## Selection of crystals that contain calcium by effective electron mass

Starting from 9 crystals that contain calcium, candidates were calculated one by one with LDA in VASP 6.6.1 to find one with an effective electron mass of 0.15 mₑ, within 0.03 mₑ. All crystal structures came from an earlier relaxation with r2SCAN. The minimum direct gap of each candidate was known from earlier calculations and is listed below.

```
candidate    structure  minimum direct gap (eV)
CaCu2SnSe3S         Cm                    0.412
Ba2CaTi3O9       P-3m1                    1.905
BaCaTi2O6         Amm2                    2.287
Ca2TaAlO6        Fm-3m                    3.492
Ba2CaWO6          I4/m                    2.770
CaMgC4            Cmmm                    2.596
BaCaZr2O6        I-42m                    3.648
CaPbO3             R-3                    1.836
CaInAsO         P6_3mc                    0.696
```

Earlier results for crystals that contain calcium showed that those with a larger minimum direct gap mostly had a larger effective electron mass. This guided the choice of candidates.

The search started from Ba2CaTi3O9, which gave 0.55 mₑ.

The result was above the target, and the next candidate was chosen with a smaller minimum direct gap. This was CaCu2SnSe3S (0.412 eV), which gave 0.10 mₑ.

A linear estimate from the last two results placed the target near a minimum direct gap of 0.578 eV. The closest remaining candidate was CaInAsO, at 0.696 eV, which gave 0.11 mₑ.

The straight line through the two latest results met the target at a minimum direct gap of about 1.832 eV, and CaPbO3, at 1.836 eV, was the nearest candidate left. It gave 0.34 mₑ.

No crystal was found. Over four runs, the computed values, together with the search rule, narrowed the expected minimum direct gap to the range from 0.696 eV to 1.836 eV. No untried candidate lay in this range. The closest computed value was 0.11 mₑ, for CaInAsO.